Here we have 13 crystals that contain tin, and we want the one whose longitudinal speed of sound is 3.863 km/s, give or take 0.100 km/s. The longitudinal speed of sound of each candidate gets calculated with LDA in GPAW 26.7.0, one after the other.

What we have to start with is the mean atomic mass of each one:

| candidate | mean atomic mass (u) |
|---|---|
| GeSn (rock salt) | 95.7 |
| Ag3Sn (Cu3Au type) | 110.6 |
| Ba2ZrSnO6 (Fm-3m) | 58.1 |
| SnSe (rock salt) | 98.8 |
| SnPb2TeSe2 (I4/mmm) | 136.4 |
| SiSn (wurtzite) | 73.4 |
| LiMgRhSn (F-43m) | 63.2 |
| SnPb3 (Cu3Au type) | 185.1 |
| SnC (zinc blende) | 65.4 |
| Ni3Sn (Cu3Au type) | 73.7 |
| KSnBi (P6_3mc) | 122.3 |
| SnTe (rock salt) | 123.2 |
| HfSnO3 (cubic perovskite) | 69.0 |

Going by earlier results for crystals that contain tin, those whose mean atomic mass is higher mostly have a longitudinal speed of sound that is lower. That steers the next pick. The search opens with Ba2ZrSnO6, with a longitudinal speed of sound of 6.673 km/s. The value is too high. A crystal with a higher mean atomic mass is taken next, SnPb2TeSe2 (136.4 u), and gives 3.445 km/s. If the change between the last two results were linear, the target would sit at a mean atomic mass of about 126.3 u. Among those left, SnTe is closest at 123.2 u. It gives 3.746 km/s. Taking a straight line through the last two results, the target lands at a mean atomic mass near 118.1 u, so we try KSnBi, at 122.3 u, and get 2.729 km/s. So KSnBi is a step the wrong way, which tells us there's more to this than the mean atomic mass. Since the result is below the target, the next candidate has a lower mean atomic mass. The choice is GeSn (95.7 u), which gives 3.771 km/s. That matches 3.863 km/s, so the search ends here after five runs.